Here we ask which of 12 crystals of four elements comes within 0.1 eV of a minimum direct gap of 3.0 eV. Calculations with PW91 in GPAW 26.7.0 are run for one candidate after another. Before these calculations, all structures were relaxed with PBEsol. For every candidate, the mean atomic mass is known in advance and listed below.

| candidate | structure | mean atomic mass (u) |
|---|---|---|
| GaTlBi2O6 | P-6m2 | 79 |
| Mg4SiSnO8 | C2/m | 27 |
| HfSi2SnO8 | I-4m2 | 40 |
| ZrHfSi2O8 | I-4m2 | 38 |
| CsRbPbCl6 | F-43m | 71 |
| Al3InCd2O8 | Cm | 39 |
| Li2TaSbO6 | R-3 | 41 |
| ZrSnPb2O6 | I4mm | 72 |
| ScInSi2O7 | C2 | 30 |
| Zn6Te2SeS3 | P3m1 | 69 |
| GaInAsP | Cm | 73 |
| CaInTlN2 | Cm | 77 |

When choosing among crystals of four elements, it helps that a higher mean atomic mass has mostly gone with a smaller minimum direct gap in earlier results for such crystals. We let this guide the search.

The search opens with ZrHfSi2O8, whose calculated minimum direct gap is 5.2 eV. That is too high, so next we take a crystal with a higher mean atomic mass: Zn6Te2SeS3, whose mean atomic mass is 69 u. It gives 0.4 eV. That is too low, so next we take a crystal with a lower mean atomic mass: HfSi2SnO8, whose mean atomic mass is 40 u. It gives 3.0 eV. This is the crystal that meets the target, found after three runs.